Goal: an elastic constant C44 of 23 GPa (tolerance 1 GPa) among 8 crystals of space group R3m that contain antimony. Method: PET-MAD-S 1.6 in UPET, one candidate per run.

The mean nearest-neighbour distance of each candidate is known from earlier calculations and is listed below.

```
candidate    mean nearest-neighbour distance (Å)
Al7Sb6As                                  2.6277
In7Sb6As                                  2.7867
AlIn3Sb2As2                               2.6381
AlIn4Sb5                                  2.7787
GaAlSb2                                   2.6661
Ga4SbAs2P                                 2.4437
Ga7Sb6As                                  2.6104
Ga4InSb3As2                               2.5773
```

I guide the choice by a trend seen in earlier results for crystals of space group R3m that contain antimony: those with a larger mean nearest-neighbour distance mostly have a lower elastic constant C44.

I started with In7Sb6As and obtained 19 GPa. The result is below the target. Next came GaAlSb2, with a smaller mean nearest-neighbour distance of 2.6661 Å, which gave 24 GPa. With this result inside the tolerance, I have found the crystal, after two runs.